Picking out one of the films that contain arsenic by its surface energy

The goal is a surface energy of 0.344 J/m², with a tolerance of 0.008 J/m², among 12 films that contain arsenic. We work through them one by one with SevenNet-l3i5 calculations in SevenNet. From earlier calculations, we already know the mean nearest-neighbour distance of each candidate:

<table>
<tr><th>candidate</th><th>crystal structure</th><th>film</th><th>mean nearest-neighbour distance (Å)</th></tr>
<tr><td>Al2Ga3As4P(11-20)</td><td>R3m</td><td>4.0 Å</td><td>2.393</td></tr>
<tr><td>AlGaIn2As4(010)</td><td>Cm</td><td>8.3 Å</td><td>2.518</td></tr>
<tr><td>GaAl3As4(010)</td><td>Cm</td><td>9.9 Å</td><td>2.456</td></tr>
<tr><td>Ga2InAs3(11-20)</td><td>P3m1</td><td>4.2 Å</td><td>2.463</td></tr>
<tr><td>CaYAsS(110)</td><td>P4/mmm</td><td>8.5 Å</td><td>2.836</td></tr>
<tr><td>NiRhAs(100)</td><td>P4/nmm</td><td>3.6 Å</td><td>2.363</td></tr>
<tr><td>In3AsP2(100)</td><td>I-4m2</td><td>6.4 Å</td><td>2.586</td></tr>
<tr><td>AlInAs2(10-10)</td><td>P-3m1</td><td>6.7 Å</td><td>2.664</td></tr>
<tr><td>Ga3SbAs2(010)</td><td>Imm2</td><td>12.5 Å</td><td>2.510</td></tr>
<tr><td>BaPd2As2(100)</td><td>I4/mmm</td><td>4.5 Å</td><td>2.612</td></tr>
<tr><td>BaNiCuAs2(100)</td><td>I-4m2</td><td>6.3 Å</td><td>2.493</td></tr>
<tr><td>Ba2AlAs(010)</td><td>Amm2</td><td>10.2 Å</td><td>3.026</td></tr>
</table>

The choice is guided by earlier results for films that contain arsenic, in which a larger mean nearest-neighbour distance mostly came with a lower surface energy.

The first candidate is Al2Ga3As4P(11-20), which gives 0.521 J/m². The value is above the target, so we move to AlGaIn2As4(010), with its larger mean nearest-neighbour distance of 2.518 Å. It gives 0.493 J/m². We're over the target, so the next candidate should have a larger mean nearest-neighbour distance. AlInAs2(10-10) has 2.664 Å, and it comes out at 0.406 J/m². A linear estimate from the last two results points to a mean nearest-neighbour distance of roughly 2.768 Å. So we take CaYAsS(110), whose mean nearest-neighbour distance is 2.836 Å, and get 0.547 J/m². The rule of thumb doesn't hold for CaYAsS(110): the result got further from the target, so other things matter besides the mean nearest-neighbour distance. Since that's too high, we look for a larger mean nearest-neighbour distance. For Ba2AlAs(010) the mean nearest-neighbour distance is 3.026 Å, and the result is 0.346 J/m². So this crystal is the match, and the search ends after five runs.